This section identifies which of 15 crystals of four elements has a transverse speed of sound of 4.61 km/s, within 0.10 km/s. The transverse speed of sound is calculated for one candidate at a time with PET-OMat-S in UPET 0.3.1. Values of volume per atom for the candidates, obtained in earlier calculations, are collected in the table below.

```
candidate    structure  volume per atom (Å³)
MgMnW2O8           P-1                  11.8
Sc2AlFeO6          R-3                  10.7
ZrTiVSi6            P2                  14.6
MgPb4SeS4           Cm                  25.9
TiWSi2Ge2         F222                  14.7
NaScZn4As4        P2/m                  20.1
AlGa2InS6           R3                  19.5
ScAlSb2O6         C2/m                  12.9
Hf2Nb2VN5       I4/mmm                  11.0
Al6CoAg4Pt      P4/mmm                  15.5
NiCuAuPt          Pmm2                  14.1
Mn4Fe7RhSi4      P-43m                  11.1
Mg2BeCd2Te5        R3m                  32.8
Ni3CuSn2Bi          Cm                  17.5
Pd3PtSi2Ge2     Cmc2_1                  15.9
```

Earlier calculations on crystals of four elements indicate that volume per atom and transverse speed of sound mostly move in opposite directions: a larger volume per atom usually accompanies a lower transverse speed of sound. The candidates are chosen accordingly. The search begins with Hf2Nb2VN5, whose transverse speed of sound comes out as 3.52 km/s. Since the result is too low, Sc2AlFeO6 is chosen next for its smaller volume per atom (10.7 Å³). Its calculation yields 4.51 km/s. This crystal thus meets the target of 4.61 km/s within the tolerance and ends the search after two runs.